The task is to find, among 8 crystals of three elements, a crystal whose effective hole mass is 1.40 mₑ within 0.05 mₑ. Each candidate is calculated in turn with PBEsol, using GPAW 26.7.0. Previous calculations supply the band gap for all candidates. They are collected in the following table.

| candidate | structure | band gap (eV) |
|---|---|---|
| Al3InO6 | R32 | 3.7 |
| Be6Te5S | Cm | 2.9 |
| MgSnO2 | P2_1/m | 1.7 |
| LiZnAs | half-Heusler | 0.7 |
| B6PN5 | P31m | 3.4 |
| ZnCd5Te6 | P31m | 0.8 |
| CsPbI3 | I4/mcm | 1.3 |
| ZrSi7C8 | P3m1 | 0.8 |

Earlier results for crystals of three elements show that those with a larger band gap mostly have a larger effective hole mass. This guides the choice of the next candidate.

Starting with ZnCd5Te6, the effective hole mass comes out as 0.17 mₑ.

The value falls short of the target. A crystal with a larger band gap is next, Be6Te5S with 2.9 eV, and it gives 0.30 mₑ.

Too low, so we move to a larger band gap. For Al3InO6, with 3.7 eV, the result is 1.77 mₑ.

A straight line through the last two points reaches the target at a band gap near 3.5 eV. Closest among the rest is B6PN5, with 3.4 eV, giving 0.66 mₑ.

The search ends without a match. From the results so far and the rule that guided the search, the wanted crystal should have a band gap between 3.4 eV and 3.7 eV. None of the untried candidates falls in that range. The closest result is that of Al3InO6, with 1.77 mₑ.